# YNbO4 (P2_1): minimum direct gap controlled by pressure

Target: a minimum direct gap of 3.155 eV ± 0.010 eV for YNbO4 (P2_1). Setting varied: pressure. Method: r2SCAN, run in VASP 6.6.1. Structures had been relaxed with PBEsol before these calculations. Runs are possible only at the following settings: 0, 1.5, 3 and 6 GPa.

At 0 GPa the first run gives 3.317 eV.

Since the first run sat at one end of the range and came out too high, only the settings on the opposite side are left. 3 GPa is next and gives 3.161 eV. This lies within the tolerance of the target, so no further run is needed. Total: two runs.